A search over the share of S replaced by Se for a target formation energy of ZnHgSnS4 (I-4)

This search targets a formation energy of -0.3995 eV/atom (within 0.0030 eV/atom) for ZnHgSnS4 (I-4) by varying the share of S replaced by Se. All runs use PBEsol in GPAW. The settings available to me were 0, 25, 50, 75 and 100 %, and I have no results in between.

I begin at 25 %, where I find -0.4300 eV/atom.

The value so far falls short of the target. To find the right direction, I make a second run at 0 % and find -0.4471 eV/atom.

Following a straight line through the last two runs, the target should lie near 70 %. The nearest available setting, 75 %, gives -0.3977 eV/atom.

This matches the target of -0.3995 eV/atom within the tolerance, so I stopped the search after three runs.